At which pressure does the Young's modulus of CdF2 (fluorite) come to 91.7 GPa, within 1.0 GPa? Calculations with PBEsol, run in Quantum ESPRESSO 7.5, are used to find out. The settings open to calculation are limited to 0, 2.5, 5 and 10 GPa.

The initial calculation, at 0 GPa, returns 85.7 GPa. A value below the target from the first run, taken at an end of the range, leaves only one direction open. Next in that direction is 5 GPa, with a result of 97.3 GPa. A straight line through the last two runs reaches the target at about 2.6 GPa. The nearest available setting is 2.5 GPa, which gives 91.9 GPa. The result is within the tolerance, and no further runs are needed.

The runs discussed, in the order in which they were done:

| pressure (GPa) | Young's modulus (GPa) |
|---|---|
| 0 | 85.7 |
| 5 | 97.3 |
| 2.5 | 91.9 |